## Finding the shear strain between [010] and [100] at which Sc2TaNbO8 (P2) reaches a given effective electron mass

The question is at which shear strain between [010] and [100] the effective electron mass of Sc2TaNbO8 (P2) reaches 2.15 mₑ, within 0.01 mₑ. I answered it with r2SCAN calculations in VASP. The setup allows runs at 0, +2.25, +4.5 and +6.75 % and at no other settings.

The first setting is 0 %. The result is 2.03 mₑ. With the first run at the limit of the range giving a value that was too low, every remaining setting lies on one side of it. Next in line was +2.25 %, which gave 2.06 mₑ. Still short of the target in the right direction. A run at +4.5 %, further on, gives 2.15 mₑ. This meets the target of 2.15 mₑ within the tolerance, and the search stops after three runs.

Below is each run mentioned so far, in the sequence in which it was carried out.

```
strain (%)  electron mass (mₑ)
0                         2.03
2.25                      2.06
4.5                       2.15
```